Searching crystals that contain tungsten for a target maximum zone-centre phonon frequency without LO shift

Among 11 crystals that contain tungsten, we look for one with a maximum zone-centre phonon frequency without LO shift of 344.43 cm⁻¹ ± 20.00 cm⁻¹. Candidates are calculated one by one with SevenNet-l3i5 in SevenNet 0.13.0.

The table lists the volume per atom of each candidate, taken from earlier calculations.

<table>
<tr><th>candidate</th><th>structure</th><th>volume per atom (Å³)</th></tr>
<tr><td>HfW2</td><td>cubic Laves</td><td>18.483</td></tr>
<tr><td>HfW2GeO8</td><td>P4/mmm</td><td>10.504</td></tr>
<tr><td>TaWC</td><td>R3m</td><td>13.525</td></tr>
<tr><td>Al4WMo</td><td>F222</td><td>15.523</td></tr>
<tr><td>WMoC</td><td>I-4m2</td><td>12.649</td></tr>
<tr><td>LaWSb3</td><td>Pbcm</td><td>26.206</td></tr>
<tr><td>BaCaW2S6</td><td>P4/mmm</td><td>22.150</td></tr>
<tr><td>TiAl6W</td><td>P4/mmm</td><td>15.341</td></tr>
<tr><td>WMo2Si2Ge4</td><td>C2/m</td><td>14.877</td></tr>
<tr><td>RuWN</td><td>R3m</td><td>11.908</td></tr>
<tr><td>Co7W</td><td>P4/mmm</td><td>11.439</td></tr>
</table>

Earlier calculations on crystals that contain tungsten show volumes per atom and maximum zone-centre phonon frequencies without LO shift mostly moving in opposite directions: a larger volume per atom tends to come with a lower maximum zone-centre phonon frequency without LO shift. The search relies on this.

The search starts with HfW2, which yields 244.56 cm⁻¹. The value is too low. Moving to a smaller volume per atom, we take Al4WMo, whose volume per atom is 15.523 Å³, and obtain 355.20 cm⁻¹. This is the crystal the search was looking for. It took two runs.